### Finding the pressure that gives MgCd2SnO4 (P4mm) a chosen density

The question here is at which pressure the density of MgCd2SnO4 (P4mm) reaches 6.23 g/cm³, to within 0.05 g/cm³. We answer it with PBE calculations in the unnamed code. Keep in mind that the search is limited to the settings 0, 2.5, 5, 7.5 and 10 GPa, because runs can only be carried out at these.

Our first calculation is at 0 GPa. The result is 5.80 g/cm³. The result so far is too low. Since pressure raises the density, the next setting should lie on the side that corrects this, so we ran 5 GPa, which gave 6.47 g/cm³. Assuming the result changes linearly through the last two runs, the target lies at about 3.2 GPa. Using the nearest possible setting, 2.5 GPa, we obtain 6.21 g/cm³. This meets the target within the tolerance, and the search stops here. All together, three runs were made.